Find, with r2SCAN in VASP, the strain along [11-20] under uniaxial stress that gives LiTiSnBiO6 (R3) a minimum direct gap of 2.74 eV within 0.01 eV. The calculations can be run at 0, +0.75, +1.5 and +2.25 % and at no other setting.

First, at 0 %, the result is 2.64 eV. Since the first run, at an end setting, already gave a value that is too low, only one side is left. Next: +1.5 %, giving 2.71 eV. Drawing a straight line through the last two results gives roughly +2.14 %. The closest setting, +2.25 %, yields 2.74 eV. This lies within the tolerance. Done after three runs.

Each run described so far appears below, first to last.

| strain (%) | minimum direct gap (eV) |
|---|---|
| 0 | 2.64 |
| 1.5 | 2.71 |
| 2.25 | 2.74 |